The goal here is to find the biaxial strain in its plane at which AlPd4RuI2 (single layer) has a film height of 7.41 Å, within 0.01 Å. We answer this with PBE, using VASP. Calculations are available at 0, +1, +2 and +3 % and at no other settings.

We start at 0 %. This gives 7.69 Å. The first run used a setting at one end of the range, and its value came out too high. Only settings on one side remain, so the next run uses +1 %. It gives 7.60 Å. If we draw a straight line through the last two results, it meets the target at roughly +3.1 %. We use the closest setting, +3 %, and obtain 7.41 Å. After three runs, we have our answer: at +3 %, the value is 7.41 Å.